For 9 crystals of space group P2/m that contain boron, the aim is to find one with a maximum atomic spin moment of 3.55 μB (tolerance 0.10 μB). The maximum atomic spin moment was obtained one candidate at a time, using PBE in VASP 6.6.1. Values of volume per atom known from earlier calculations are listed below for each candidate:

| candidate | volume per atom (Å³) |
|---|---|
| Fe5Ru7B3 | 11.80 |
| V11ReB8 | 9.99 |
| MnCrB8 | 7.31 |
| Mn5Ir7B3 | 12.66 |
| MnMoB8 | 7.93 |
| MnCoB8 | 7.23 |
| V11CrB8 | 9.81 |
| MnWB8 | 8.02 |
| Fe6W7B8 | 10.29 |

Previous results on crystals of space group P2/m that contain boron were used as a guide. For these, a larger volume per atom has mostly been accompanied by a larger maximum atomic spin moment.

V11CrB8 was calculated first and gives 0.00 μB.

The value is too low. A candidate with a larger volume per atom, Mn5Ir7B3 at 12.66 Å³, was calculated next and yields 3.60 μB.

The search therefore stops here, since this is the crystal that was sought.